For MnSnO3 (R-3), the mean nearest-neighbour distance depends on the pressure. Runs with PBEsol in GPAW find the pressure that gives 2.023 Å, within 0.002 Å. The choice of setting is limited to 0, 3, 6, 9 and 12 GPa.

At 3 GPa, the first run gives 2.050 Å.

The value so far is too high. Since pressure usually brings the atoms closer together, the next setting is 6 GPa. It gives 2.041 Å.

The last two runs define a straight line. It meets the target near 12.0 GPa. The closest setting is 12 GPa, which gives 2.023 Å.

The result is close enough to the target. No further run is needed.